Finding the strain along [001] under uniaxial stress that gives ZrSi4GeN8 (Pm) a chosen minimum direct gap

This record follows a search for the strain along [001] under uniaxial stress that brings the minimum direct gap of ZrSi4GeN8 (Pm) to 3.86 eV, within 0.01 eV. All runs used HSE06@PBE in GPAW 26.7.0. All crystal structures were first relaxed with PBE, and the calculations were then done on those structures. Results can be looked up for the settings 0, +1, +2 and +3 %, but not for any intermediate setting.

A first calculation at 0 % yields 3.99 eV. With the first run at the edge of the range and its value too high, there is just one direction left. We continue with +1 % and obtain 3.95 eV. From a linear estimate based on the last two runs, the target should lie at about +3.3 %. Running at +3 %, the closest available setting, gives 3.86 eV. Since this is within the tolerance, the search is complete.